This search seeks the share of Ga replaced by Al for which the band gap of Ga5In3As8 (Amm2) equals 0.7 eV within 0.1 eV. All runs are PBEsol calculations in VASP. The geometries used here come from an earlier relaxation with LDA. Only the settings 20, 60, 80 and 100 % are available for calculation.

At 20 %, the first run yields 0.3 eV. At the starting setting, which lies at one end of the range, the value came out too low. All remaining candidates lie on one side of this setting. Of these, 60 % was run next. Its result is 0.7 eV. The target is met at 60 %, with 0.7 eV. In total, two runs were made.